We calculate the lattice parameter c of HgBr2 (Cmc2_1) with rev-vdW-DF2 in Quantum ESPRESSO at several values of the pressure, and stop when it reaches 11.680 Å within 0.040 Å. We restrict the search to 0, 1.5, 3 and 4.5 GPa, since the setup allows runs at these settings only.

The first result is 12.489 Å, at 0 GPa.

The current value is too high, and pressure usually shortens the lattice parameters. The next run therefore uses 3 GPa and returns 11.816 Å.

We move in the right direction but fall short, so the next run is at 4.5 GPa, further on. It yields 11.666 Å.

This lies within the tolerance, and the search closes after three runs.

If we interpolate between the runs, exactly 11.680 Å falls at about 4.36 GPa.